Using r2SCAN in the unnamed code, we search for the biaxial strain in the (001) plane at which the volume per atom of LaSb (rock salt) lies within 0.050 Å³ of 35.966 Å³. Only the settings 0, +0.5, +1 and +1.5 % are open to calculation, so the search proceeds over this list alone.

The first run, at 0 %, gives 35.341 Å³. At this stage the value is too low. It is known that stretching a crystal usually gives it more volume, and so the setting +1 % should bring the value closer to the target. The run gives 35.959 Å³. This falls within the tolerance, and with it the search ends after two runs in all.